For Ru2BrCl5 (Amm2), the biaxial strain in the (001) plane is varied until the volume per atom is within 0.10 Å³ of 22.18 Å³. All runs use PBE+D3(BJ) in VASP. The data set contains runs at -3, -1.5, 0, +1.5 and +3 % and at no other settings.

The search starts at 0 %, which gives 23.06 Å³.

Value so far: too high. Physically, stretching a crystal usually gives it more volume. The search therefore moves to -3 %, with the result 22.15 Å³.

This value meets the target within the tolerance, and the search is finished after two runs.

Interpolating between the calculated points gives about -2.90 % for exactly 22.18 Å³.